### Screening crystals that contain indium for a chosen value of band gap

The question is which of 9 crystals that contain indium has a band gap of 2.00 eV to within 0.10 eV. The band gap is obtained candidate by candidate from PBE calculations in GPAW. The crystal structures had been relaxed beforehand with a different method, r2SCAN.

For each candidate, the mean atomic mass is known in advance, as the following table shows.

| candidate | structure | mean atomic mass (u) |
|---|---|---|
| Zn2Ga3InO8 | R-3m | 41.6 |
| InPd2Sb | Pmn2_1 | 112.4 |
| In3SbP2 | Imm2 | 88.0 |
| ScInSiGeO7 | P1 | 33.9 |
| Y2AlInO6 | R3 | 41.6 |
| ScAl2InAs4 | P4/mmm | 64.2 |
| YScIn2N4 | C2/m | 52.4 |
| InP | wurtzite | 72.9 |
| Al2InSb2As | Cm | 81.2 |

Earlier results for crystals that contain indium show that those with a higher mean atomic mass mostly have a smaller band gap, and we use this to guide the choice of the next candidate. The search starts with InP, for which the result is 0.67 eV. That is too low, so the next candidate should have a lower mean atomic mass: YScIn2N4, with 52.4 u, which gives 1.85 eV. The result is too low, so we pick Zn2Ga3InO8, which has a lower mean atomic mass of 41.6 u. Its calculation gives 2.05 eV. This crystal satisfies the target of 2.00 eV, which ends the search.